### Finding a target substitution energy among selenium-doped crystals

We search 14 selenium-doped crystals for a substitution energy of 0.93 eV, within 0.10 eV. Each candidate is calculated in turn with rVV10 in the unnamed plane-wave code.

The following table lists the change in volume per atom of the candidates. All values come from earlier calculations.

| candidate | crystal structure | defect | change in volume (%) |
|---|---|---|---|
| InSbS | C2/m | Se-doped, cell of 36 atoms | 0.50 |
| SnSb2Te4 | R-3m | Se-doped, cell of 28 atoms | −1.00 |
| ZrI2Cl2 | P2/c | Se-doped, cell of 30 atoms | −0.25 |
| SnS2 | CdI2 type | Se-doped, cell of 27 atoms | −0.82 |
| ZrWTe2S2 | P-6m2 | Se-doped, cell of 24 atoms | −1.14 |
| WMoTe4 | P-6m2 | Se-doped, cell of 24 atoms | −1.12 |
| NbSn2S6 | P-3m1 | Se-doped, cell of 36 atoms | 0.82 |
| In3Te4 | R-3m | Se-doped, cell of 28 atoms | −1.19 |
| Sb2Te3 | R-3m | Se-doped, cell of 35 atoms | −0.74 |
| WMo3Te4S4 | P3m1 | Se-doped, cell of 48 atoms | 0.48 |
| TaS2 | R3m | Se-doped, cell of 24 atoms | 1.20 |
| CrCuBr4 | P2/m | Se-doped, cell of 24 atoms | 0.02 |
| Bi2Te3 | R-3m | Se-doped, cell of 35 atoms | −0.92 |
| AlB5N6 | Cm | Se-doped, cell of 36 atoms | 3.89 |

Earlier results for selenium-doped crystals show that those with a larger change in volume per atom mostly have a higher substitution energy. This guides the choice of candidate.

1. For Se-doped In3Te4, the first candidate, the substitution energy is −0.30 eV.
2. Since the result is too low, Se-doped CrCuBr4 comes next. Its change in volume per atom of 0.02 % is larger. The calculation gives 0.95 eV.

The crystal matches the target within the tolerance. The search ends.